Calculations with PET-OMAD-S in UPET are used to find out which strain along [110] under uniaxial stress brings the uniaxial stress of RuSi (CsCl type) to 1.90 GPa, to within 0.40 GPa. It should be kept in mind that runs are possible only at -1.5, -0.75, +0.75 and +1.5 %.

Starting at -0.75 %, the calculated value is -2.05 GPa. The current result is too low. From physics it is known that more stretching needs more tensile stress. Following this, the next run used +1.5 % and gave 3.89 GPa. Drawing a straight line through the last two results puts the target at about +0.75 %. The closest available setting is +0.75 %, and there the value is 1.98 GPa. This is within the tolerance of the target, so the search ends here.